Which of 15 indium-doped crystals has a substitution energy of 1.20 eV, within 0.20 eV? This is found by calculations with PET-MAD-S 1.6 in UPET 0.3.1, one candidate at a time.

Earlier work provides change in volume per atom for each candidate, as listed in the following table.

```
candidate  crystal structure                      defect  change in volume (%)
Al3Pt2                 P-3m1  In-doped, cell of 45 atoms                  1.16
Cd                       hcp  In-doped, cell of 36 atoms                  0.30
YSi2                  P6/mmm  In-doped, cell of 24 atoms                  2.56
AlN                rock salt  In-doped, cell of 32 atoms                  3.92
Sb                      R-3m  In-doped, cell of 32 atoms                 −0.62
SiGe2Sn                  R3m  In-doped, cell of 28 atoms                  1.66
Si3Ge                  P-4m2  In-doped, cell of 32 atoms                  1.67
ThGeSe                I4/mmm  In-doped, cell of 30 atoms                  0.85
CaBe2Ge2              P4/nmm  In-doped, cell of 30 atoms                  1.54
BaAu2SnS4             C222_1  In-doped, cell of 32 atoms                 −0.60
SiGe3                     Cm  In-doped, cell of 36 atoms                  1.33
ScCuSi                 P-62m  In-doped, cell of 27 atoms                  2.43
MgZnO2                    Cm  In-doped, cell of 24 atoms                  2.90
CdPbS2                  R-3m  In-doped, cell of 28 atoms                 −1.40
Pb5TeSeS3                R3m  In-doped, cell of 40 atoms                 −0.74
```

Among indium-doped crystals, a larger change in volume per atom has mostly been found together with a higher substitution energy. The choice of candidates is guided by this.

1. The first candidate is In-doped AlN. Its substitution energy comes out as 4.63 eV.
2. The result is too high. A smaller change in volume per atom is therefore sought. In-doped ThGeSe is chosen (0.85 %), and it gives 0.82 eV.
3. The last two results are joined by a straight line. It meets the target near a change in volume per atom of 1.16 %. So In-doped Al3Pt2 is taken, at 1.16 %, and gives 1.29 eV.

This crystal is accordingly the one looked for, and no further crystals are examined.